Among 9 crystals that contain hydrogen, we seek one whose maximum atomic spin moment is 0.534 μB, within 0.060 μB. Calculations with PBE in the unnamed plane-wave code check the candidates one at a time.

Earlier calculations supply one number per candidate: its density of states near the Fermi level. The table gives these numbers.

```
candidate  structure  DOS within 0.2 eV of the Fermi level (states/eV per atom)
NaMn2HO5          Cm                                                        0.1
TiFe2SnH2       Amm2                                                        0.6
ZrTiFe2H2       Amm2                                                        0.8
CoH        rock salt                                                        0.6
CrH2        fluorite                                                        0.6
BaLiTiH6       F-43m                                                        0.7
HfTiFe2H2       Amm2                                                        0.8
FeNiH4          Cmmm                                                        0.6
Zr2VCoH6        Amm2                                                        0.4
```

Among crystals that contain hydrogen, a higher density of states near the Fermi level mostly goes with a smaller maximum atomic spin moment, according to earlier results. The search uses this to pick the next candidate.

We start with HfTiFe2H2. The result is 0.253 μB. To bring the value up, we need a lower density of states near the Fermi level. TiFe2SnH2 has 0.6 states/eV per atom and gives 1.443 μB. The result is above the target. We turn to a crystal with a higher density of states near the Fermi level: BaLiTiH6, at 0.7 states/eV per atom. Its result is 0.546 μB. That matches the target of 0.534 μB. The search ends here, after three runs.